I now ask what biaxial strain in the (100) plane brings the minimum direct gap of ZnAlInTe2S2 (C2) to 0.935 eV, allowing a tolerance of 0.006 eV. To find out, I carried out a series of WC calculations in PySCF 2.15.1. The crystal structures used here had previously been relaxed with r2SCAN. The available data are limited to the settings -1.6, -0.8, 0, +0.8 and +1.6 %.

A first calculation at +0.8 % yields 0.841 eV. As the value is too low and its dependence on the setting is not yet known, I made a second run at +1.6 %. It gives 0.805 eV. A linear estimate from the last two results places the target near -1.29 %. I therefore ran at -1.6 %, the closest setting available, which gives 0.934 eV. The result falls within the tolerance, and three runs were enough to reach it.

The table below lists all the runs described above, in the order in which I made them.

| strain (%) | minimum direct gap (eV) |
|---|---|
| 0.8 | 0.841 |
| 1.6 | 0.805 |
| -1.6 | 0.934 |